The target is a Debye temperature of 358.8 K, within 8.0 K, among 10 crystals of two elements. Each candidate is calculated separately with EAM in LAMMPS. The candidates and their known mean atomic mass are as follows:

| candidate | structure | mean atomic mass (u) |
|---|---|---|
| Fe2Pd | C2/c | 72.7 |
| NiAg | R-3m | 83.3 |
| Mg2Ag5 | C2/m | 84.0 |
| NiAu7 | Fm-3m | 179.7 |
| CoCu4 | I4/m | 62.6 |
| Ta5W3 | Cmm2 | 182.0 |
| CuPt3 | Cu3Au type | 162.2 |
| Ag6Au7 | R-3m | 155.8 |
| CoCu | C2/m | 61.2 |
| CoCu2 | I4/mmm | 62.0 |

The choice is guided by earlier results for crystals of two elements: where the mean atomic mass is higher, values of Debye temperature are mostly lower. First comes CoCu, which gives 386.5 K. The value is too high, so NiAg is tried next for its higher mean atomic mass of 83.3 u. It gives 271.2 K. Through the last two results, a straight line meets the target near a mean atomic mass of 66.5 u. CoCu4, with 62.6 u, is closest of those left and gives 361.6 K. This is the crystal that was looked for, and the search ends.